## On the biaxial strain in the (001) plane at which YSc2Al3N6 (C2/m) attains a prescribed band gap

The question is at which biaxial strain in the (001) plane the band gap of YSc2Al3N6 (C2/m) reaches 0.78 eV, to within 0.01 eV. Calculations with VASP at the PBEsol level are used to answer it. Calculations are, however, available only at -2, -1, 0, +1 and +2 %, so the answer must be drawn from these settings alone.

Starting at 0 %, one obtains 0.86 eV. This is too high, and a single run does not show in which direction to proceed, so a second run is made at −1 %. It gives 0.82 eV.

On a linear estimate, the target should be met at approximately −2.0 %. The closest setting on offer is −2 %, and there the result is 0.78 eV. This falls within the tolerance, and the search concludes after three runs.

For reference, every run is gathered in the following table, arranged in the order in which it was made.

\begin{tabular}{lr}
\hline
strain (\%) & band gap (eV) \\
\hline
0 & 0.86 \\
-1 & 0.82 \\
-2 & 0.78 \\
\hline
\end{tabular}